SiGe (P3m1): finding the biaxial strain in the (0001) plane that gives the wanted density

We want the density of SiGe (P3m1) to be 3.724 g/cm³, give or take 0.010 g/cm³. The setting we change is the biaxial strain in the (0001) plane. Each run is a Tersoff calculation in LAMMPS 22 Jul 2025. Only a fixed set of settings can be run: 0, +1.2, +2.4 and +3.6 %.

We start at 0 %. The result is 3.931 g/cm³. The last value was too high. Since stretching a crystal usually lowers its density, the right move is toward +2.4 %. The result there is 3.788 g/cm³.

Draw a straight line through the last two results. It hits the target near +3.5 %. We run at +3.6 %, the closest setting we have, and get 3.718 g/cm³. That falls within the tolerance. We are done after three runs.